The question is which shear strain between [110] and [001] brings the minimum direct gap of Ga2AsP (P-4m2) to 2.27 eV, within 0.01 eV. It is answered with PBE0@PBE in GPAW 26.7.0. Structure relaxation was done with PBE prior to the calculations listed here. Values are available at 0, +0.75, +1.5 and +2.25 %. Other settings have no entries.

The search begins at 0 %, with a result of 2.29 eV. The first run used a setting at one end of the range. Its result was too high. Only settings on one side are left. The next run uses +0.75 % and gives 2.27 eV. The target is met within the tolerance. The search ends after two runs.